**Formation energy among crystals that contain gallium**

Search among 11 crystals that contain gallium for a formation energy of -0.57 eV/atom, within 0.02 eV/atom. Each formation energy is calculated separately, with PBE in Quantum ESPRESSO 7.5.

Candidates and their known mean atomic mass:

```
candidate     structure  mean atomic mass (u)
Ga5Sb4P             R3m                 86.66
AlGaSbAs           Pmm2                 73.35
Ga3As2N              Cm                 62.17
ScGaPN            I-4m2                 39.91
AlGaIn4As2P4         Cm                 69.14
AlGaPN           Pmc2_1                 35.42
Ga2In2Sb3P           C2                 95.67
AlGa2InAs4           Pm                 72.62
Ga3InSbAs3         Amm2                 83.81
Ga2FeNi5N2       I4/mmm                 51.68
CaLaGaO4           I4mm                 44.67
```

Earlier data on crystals that contain gallium help here. Those with a higher mean atomic mass tend to have a higher formation energy. So the mean atomic mass points to the next candidate.

For Ga2In2Sb3P, the first candidate, the calculation gives -0.16 eV/atom. The result is above the target. So the next pick is Ga3InSbAs3, with a lower mean atomic mass of 83.81 u. It gives -0.21 eV/atom. Since the result is too high, the next candidate has a lower mean atomic mass. This is AlGa2InAs4, with 72.62 u. Its result: -0.34 eV/atom. By a linear estimate the target lies at a mean atomic mass near 52.82 u. Among those left, Ga2FeNi5N2 is closest (51.68 u). Its result: -0.14 eV/atom. The result for Ga2FeNi5N2 moved away from the target. This goes against the rule of thumb. So the mean atomic mass is not all that counts. The search goes on. Since the result is too high, the next candidate has a lower mean atomic mass. This is ScGaPN, with 39.91 u. Its result: -0.58 eV/atom. That is close enough to -0.57 eV/atom. This crystal is the answer.